**Matching a target formation energy within crystals that contain titanium**

Search among 8 crystals that contain titanium for a formation energy of -2.119 eV/atom within 0.070 eV/atom, calculating one candidate at a time with PBE in VASP 6.6.1. The table gives the volume per atom of each candidate, taken from earlier calculations.

```
candidate,structure,volume per atom (Å³)
Ba2SrTi3O9,Cmmm,12.8
Ti3Al2Cu,P2/m,15.6
TiCoO3,R-3,10.4
Ti3V3Ge5,C2/m,15.0
Cs2TiWCl6,P-3m1,28.3
TiGe3As4O2,P1,22.9
TiZnSeC,Pmm2,17.8
Hf2TiCN2,P3m1,11.3
```

The choice is guided by earlier results for crystals that contain titanium: where the volume per atom is larger, the formation energy is mostly higher.

TiZnSeC first: -0.187 eV/atom. This is too high, so a crystal with a smaller volume per atom is taken next: TiCoO3, whose volume per atom is 10.4 Å³. It gives -2.108 eV/atom. This crystal meets the target of -2.119 eV/atom within tolerance. Search ends.